Which pressure brings the volume per atom of SrSnO3 (cubic perovskite) to 12.89 Å³, give or take 0.04 Å³? The calculations below, done with PBEsol in SIESTA, settle it. The available runs are at 0, 2.5, 5 and 10 GPa, and computing at any other setting was not possible.

At 5 GPa, the first calculation comes out at 13.23 Å³.

Given that pressure lowers the volume per atom and that the result is too high, 10 GPa is next. That run returned 12.89 Å³. That matches 12.89 Å³ within tolerance, so the search is done.